**Picking one of the films with (101) faces that contain oxygen by its ionisation energy**

Our candidates are 11 films with (101) faces that contain oxygen. The goal is an ionisation energy of 7.94 eV, within 0.09 eV. Each calculation uses HSE06@PBE in GPAW and covers one crystal. The crystal structures were relaxed beforehand with a different method, PBEsol. From earlier calculations, each candidate has a known band gap. The table collects them.

| candidate | crystal structure | film | band gap (eV) |
|---|---|---|---|
| GeO2(101) | rutile | 7.3 Å | 3.5 |
| ZrSiO4(101) | I4_1/a | 12.9 Å | 5.6 |
| Bi2SeO2(101) | I4/mmm | 11.1 Å | 2.1 |
| Zr5S2O8(101) | – | 15 Å, S at the surface | 3.5 |
| SiO2(101) | rutile | 6.8 Å | 6.4 |
| ZrO2(101) | P4_2/nmc | 8.8 Å | 5.7 |
| Hf3Se2O4(101) | – | 9 Å, Se at the surface | 2.4 |
| BeO(101) | P4_2/mnm | 11.6 Å | 7.2 |
| HfO2(101) | P4_2/nmc | 11.7 Å | 6.1 |
| Zr5Se2O8(101) | – | 15 Å, Se at the surface | 2.4 |
| Hf3S2O4(101) | – | 9 Å, S at the surface | 3.6 |

We can lean on earlier results for films with (101) faces that contain oxygen. In those, crystals with a larger band gap mostly had a higher ionisation energy. The choice follows this trend.

1. The first candidate is Hf3S2O4(101). Its ionisation energy comes out as 7.72 eV.
2. The result is too low. We move to a larger band gap and take ZrSiO4(101) (5.6 eV). It gives 7.17 eV.
3. This is further from the target than before, even though ZrSiO4(101) was chosen by the rule of thumb. Clearly the band gap is not the only thing that matters. We keep going. We are below the target. So we look for a larger band gap. SiO2(101), at 6.4 eV, gives 8.48 eV.
4. A linear estimate through the last two points gives a band gap of about 6.1 eV. Among the remaining crystals, HfO2(101) is nearest (6.1 eV). We get 7.98 eV.

This is the crystal we were looking for.